The aim is to identify, among 11 crystals that contain vanadium, one with a formation energy of -0.25 eV/atom within 0.02 eV/atom, and to this end the candidates are calculated one at a time with revTPSS in VASP.

The mean atomic mass of each candidate is already known and is listed in the table below.

```
candidate   structure  mean atomic mass (u)
VRu         CsCl type                    76
TaVC             P3m1                    81
TaV4Si3        I4/mcm                    59
VCd2SbAs4        Pmm2                    87
Ti2TaVSi4        Pmmm                    55
Ti2VC3          P-3m1                    30
Ti2VSi4Ge2       C222                    45
ZrTi2VSi4        Pmmm                    44
Ti2NbVSi4        Pmmm                    44
VW3Si4Ge4        Imm2                    84
NbVN2          P4/mmm                    43
```

Previous results for crystals that contain vanadium suggest a common trend: where the mean atomic mass is higher, the formation energy is mostly higher as well, and the search draws on this. The search opens with Ti2TaVSi4, for which the formation energy comes to -0.52 eV/atom. With the value too low, the next choice is VRu, which has a higher mean atomic mass of 76 u and gives -0.24 eV/atom. The search therefore ends with this crystal, which matches the target of -0.25 eV/atom after two runs.